At which pressure does the density of Mg2Zn3O5 (I-4m2) reach 4.578 g/cm³, within 0.020 g/cm³? PBE calculations in VASP 6.6.1 answer this. Runs can be done only at 0, 3, 6 and 12 GPa.

We start at 0 GPa and obtain 4.386 g/cm³.

The value so far is too low. Since pressure raises the density, the next setting is 6 GPa, which gives 4.585 g/cm³. That meets the target 4.578 g/cm³ within the tolerance. Search complete after two runs.